A screen of crystals of space group R3m that contain selenium for a chosen effective electron mass

Target: an effective electron mass of 0.363 mₑ, within 0.008 mₑ, from a pool of 8 crystals of space group R3m that contain selenium. Each run covers one candidate, using rSCAN in VASP. All crystal structures used here come from an earlier relaxation with PBEsol. Below, each candidate is listed with its band gap from earlier calculations.

| candidate | band gap (eV) |
|---|---|
| Pt4Te3SeS4 | 0.74 |
| Cd2SeS | 1.16 |
| Pb5Te2SeS2 | 0.88 |
| Sr4GeTe4Se | 1.31 |
| MgZn4Se2S3 | 2.28 |
| Mg2SeS | 3.34 |
| Zn2SeS | 2.08 |
| Ba4GeTe4Se | 1.00 |

Among crystals of space group R3m that contain selenium, a larger band gap has mostly gone with a smaller effective electron mass in earlier results, and the search uses this as a guide.

The first candidate is Sr4GeTe4Se, with an effective electron mass of 0.288 mₑ. Too low. Moving to a smaller band gap, we try Ba4GeTe4Se (1.00 eV) and get 0.363 mₑ. This crystal is the one sought, so the search ends after two runs.